**A band gap to order: choosing from crystals of space group Immm**

I had 8 crystals of space group Immm and wanted one with a band gap of 3.95 eV, give or take 0.20 eV. Using PBE+D3(BJ) in CP2K 2026.2, I calculated the band gap for one candidate after another. Before these calculations, I had relaxed the crystal structures with PBEsol. The mean atomic mass is already known for all candidates, as listed here:

| candidate | mean atomic mass (u) |
|---|---|
| Al6GaIn | 43 |
| SiSn3O8 | 43 |
| Mg3Zn2O5 | 28 |
| Mg3ZnF8 | 24 |
| Mg6SnTe3S4 | 55 |
| Ba2CuO3 | 64 |
| Al3Cu2 | 42 |
| GeSn3O8 | 46 |

To pick the next candidate, I leaned on a pattern seen in earlier results for crystals of space group Immm: where the mean atomic mass is higher, the band gap is mostly smaller.

The search opens with Al6GaIn, whose band gap turns out to be 0.00 eV. Falling short of the target, I turned to a crystal with a lower mean atomic mass, Mg3ZnF8 at 24 u. It gives 5.50 eV. By a straight line through the last two points, the target should lie at a mean atomic mass near 29 u. I chose Mg3Zn2O5 (28 u) and got 2.30 eV. After three runs, the search ends without a match. Going by the results so far and the rule I used to steer the search, the crystal I was after should have a mean atomic mass between 24 u and 28 u. Yet none of the candidates I had not tried falls in that range. The closest I came was Mg3ZnF8, at 5.50 eV.